I go through 16 crystals that contain ruthenium one by one, calculating the net spin moment per atom with PBEsol in VASP, until one is within 0.020 μB of 0.557 μB. The density of states near the Fermi level of every candidate is known from earlier calculations. I list them here.

```
candidate	structure	DOS within 0.2 eV of the Fermi level (states/eV per atom)
Ni2Cu2Ru	C2/m	1.1
Ti3Ru5	Im-3m	0.9
Ba2CeRuO6	Fm-3m	0.4
Ag3Ru	Cmmm	0.8
AlRuBi2O6	R-3	0.4
LaFeRu2O6	R3	0.5
Sc2RuBiO6	R3	0.5
Co4NiRu3	Amm2	1.2
RuGe2	I4/mmm	0.9
La2AlRuO6	I4/m	0.4
CuRu3	Cu3Au type	1.5
CoRu	Pmm2	1.3
Ni6PtRu	Pmm2	1.6
Ta4CoRuMo2	R-3m	0.5
Ru6GeSn	R-3m	1.1
AlCoRu	half-Heusler	0.7
```

For crystals that contain ruthenium, earlier results suggest that the net spin moment per atom is mostly larger where the density of states near the Fermi level is higher. I pick candidates on that basis.

I begin with CuRu3 and get 0.354 μB.

Too low. I switch to a higher density of states near the Fermi level, choosing Ni6PtRu at 1.6 states/eV per atom: 0.565 μB.

That is the one. I stop here.